## Which of the crystals of space group P4/mmm has the wanted longitudinal speed of sound

Among 17 crystals of space group P4/mmm, I looked for one with a longitudinal speed of sound of 7.6 km/s to within 0.1 km/s, running PBEsol in the unnamed code on one candidate after the other. Earlier calculations already provide the mean nearest-neighbour distance of all candidates:

```
candidate	mean nearest-neighbour distance (Å)
VCu3	2.494
ZrTi2NbN4	2.144
TaCuIr2	2.679
PtWMo2	2.767
HfV3N4	2.016
TiAlCo2	2.495
TiRuPb2O6	2.107
K2TaBiO6	2.177
HfNbC2	2.258
Gd4BiSbN4	2.500
Hf2TaNbC4	2.243
Al3Ag	2.820
TiSF2	2.030
Sc2AlGa	2.882
LaSc2S4Br	2.557
ZnNiPd2	2.571
Al4Ni3Ag	2.497
```

Earlier results for crystals of space group P4/mmm show that those with a larger mean nearest-neighbour distance mostly have a lower longitudinal speed of sound. That guides the choice of the next candidate. Starting with TiAlCo2, the calculated longitudinal speed of sound is 6.9 km/s. That is too low, so the next pick has a smaller mean nearest-neighbour distance: HfNbC2, with 2.258 Å. It gives 7.3 km/s. From the last two results, the linear estimate is a mean nearest-neighbour distance of about 2.080 Å. Among those left, TiRuPb2O6 is nearest with 2.107 Å. It gives 5.8 km/s. This run on TiRuPb2O6 did not follow the expected trend, so the mean nearest-neighbour distance is not the only thing that counts. The search continues. To bring the value up, the next candidate has a smaller mean nearest-neighbour distance: HfV3N4 (2.016 Å). The result is 7.7 km/s. That matches the target within the tolerance, so the search stops with this crystal.